Adjustment of biaxial strain in the (001) plane to set the transverse speed of sound of BAs (zinc blende)

This section finds, by PBEsol calculations in Quantum ESPRESSO 7.5, the biaxial strain in the (001) plane at which the transverse speed of sound of BAs (zinc blende) comes within 0.004 km/s of 4.956 km/s. Calculations are available only at -2.4, -1.2, 0, +1.2 and +2.4 %.

The search begins at -2.4 % with a result of 4.981 km/s. The value from the first run, taken at the outermost setting, was too high. This left one side of the range open, and 0 % was tried next, with the result 4.955 km/s. This is within the tolerance of the target, and the search ends. Exactly 4.956 km/s corresponds, by interpolation between the runs, to about -0.09 %.